The aim is to find the biaxial strain in the (0001) plane that gives Ti2O (CdI2 type) a density of 5.09 g/cm³, to within 0.01 g/cm³. We run calculations with PBEsol in VASP 6.6.1 to find it. Only the following settings are possible for the runs: 0, +0.5, +1 and +1.5 %.

The first run is at 0 %. It gives 5.19 g/cm³. The result was too high, so the setting had to change. From physics, stretching a crystal usually lowers its density. This points to +1 %, which gave 5.13 g/cm³.

We draw a straight line through the last two results. It meets the target at about +1.67 %. So we run at +1.5 %, the closest available setting, and get 5.09 g/cm³. That is close enough to the target of 5.09 g/cm³. The search stops here.